# Determination of the biaxial strain in the (10-10) plane that yields a prescribed band gap in WS2 (R3m)

A sequence of runs with LDA in FLEUR is carried out to identify the biaxial strain in the (10-10) plane at which the band gap of WS2 (R3m) equals 0.879 eV within 0.010 eV. The crystal structures had previously been relaxed with PBE+D3(BJ). The settings considered here are restricted to -2, -1, 0, +1 and +2 %.

The search is begun at 0 %, where 0.833 eV is found. The result falls short of the target. A second run, at -1 %, is needed to establish the direction, and it gives 0.769 eV.

A linear estimate from the last two runs places the target near +0.7 %. The closest setting available is +1 %, and it yields 0.882 eV. This lies within the tolerance, and the search was concluded after three runs.